This example asks at which pressure the volume per atom of Sb (R-3m) equals 26.66 Å³, to within 0.10 Å³. We answer it by calculations in GPAW 26.7.0 with PBEsol. Calculations are available only at the following settings: 0, 1.5, 3 and 6 GPa.

A first run at 1.5 GPa yields 28.62 Å³. The value so far is too high. Since pressure lowers the volume per atom, the next setting should lie on the side this indicates, so we try 6 GPa. It gives 26.60 Å³. So the answer is 6 GPa, where the value is 26.60 Å³. The search needed two runs.